I looked for a Fermi velocity of 9.72 ×10⁵ m/s, within 0.10 ×10⁵ m/s, among 9 crystals that contain antimony. Each candidate was calculated in turn, using TM in VASP 6.6.1. These are the mean nearest-neighbour distances from earlier calculations, one per candidate.

```json
[
  {"candidate": "PtSb (NiAs type)", "mean nearest-neighbour distance (Å)": 2.7448},
  {"candidate": "MgAgSb (half-Heusler)", "mean nearest-neighbour distance (Å)": 2.7972},
  {"candidate": "MgAuSb (half-Heusler)", "mean nearest-neighbour distance (Å)": 2.7855},
  {"candidate": "LiMgSb (half-Heusler)", "mean nearest-neighbour distance (Å)": 2.7144},
  {"candidate": "InNiSb (half-Heusler)", "mean nearest-neighbour distance (Å)": 2.6686},
  {"candidate": "AlSb (NiAs type)", "mean nearest-neighbour distance (Å)": 2.8301},
  {"candidate": "SnSb (rock salt)", "mean nearest-neighbour distance (Å)": 3.0262},
  {"candidate": "InSb (R-3m)", "mean nearest-neighbour distance (Å)": 3.0048},
  {"candidate": "Al2SbAs (P4/mmm)", "mean nearest-neighbour distance (Å)": 2.7229}
]
```

I chose by mean nearest-neighbour distance. In earlier results for crystals that contain antimony, crystals with a larger mean nearest-neighbour distance mostly have a higher Fermi velocity. The first run was for AlSb. It gave a Fermi velocity of 8.55 ×10⁵ m/s. That falls short. A crystal with a larger mean nearest-neighbour distance should help, so I ran InSb, whose mean nearest-neighbour distance is 3.0048 Å. It gave 9.76 ×10⁵ m/s. This one fits, so I stopped here.